The task is to find, among 12 crystals of space group P3m1 that contain oxygen, one whose band gap equals 3.412 eV within 0.100 eV. Calculations with PBE in CP2K are done one candidate at a time. Each candidate's volume per atom is available from earlier calculations. These values appear in the table that follows.

| candidate | volume per atom (Å³) |
|---|---|
| BaSrMnSnO6 | 15.6 |
| HfTi2SnO8 | 27.2 |
| AuBO2 | 10.2 |
| LaLu2TiO6 | 13.2 |
| YAlO3 | 12.5 |
| LaTiBi2O6 | 15.0 |
| ZnGeO2 | 15.5 |
| LaTiAl2O6 | 10.9 |
| Ti3SnO8 | 26.0 |
| CaTiSO2 | 14.3 |
| In2CO | 17.3 |
| ScBiO3 | 14.0 |

The choice is guided by a trend. For crystals of space group P3m1 that contain oxygen, those with a larger volume per atom mostly show a larger band gap.

The starting candidate is LaTiBi2O6. The value obtained is 0.000 eV.

The result lies below the target. We therefore turn to a crystal with a larger volume per atom: HfTi2SnO8, at 27.2 Å³. Its value is 3.628 eV.

The last two results define a straight line. It reaches the target at a volume per atom of about 26.5 Å³. Among those left, Ti3SnO8 is closest, at 26.0 Å³, and gives 3.422 eV.

With this result the target is met. The search ends here.